To establish the share of Ti replaced by Si that gives TiO2 (P4_2/mnm) an effective hole mass of 1.41 mₑ, within 0.04 mₑ, a series of PBEsol calculations is run in VASP. Calculations are available only at 0, 25, 50, 75 and 100 %.

The first run, at 0 %, gives 2.91 mₑ.

A value that is too high at the very edge of the range leaves only one direction open. Accordingly, 25 % is tried next, with a result of 1.90 mₑ.

The direction of the last step was correct, but its size was not sufficient. A run further on, at 75 %, yields 1.43 mₑ.

The value is thus close enough to the target of 1.41 mₑ, and the search concludes.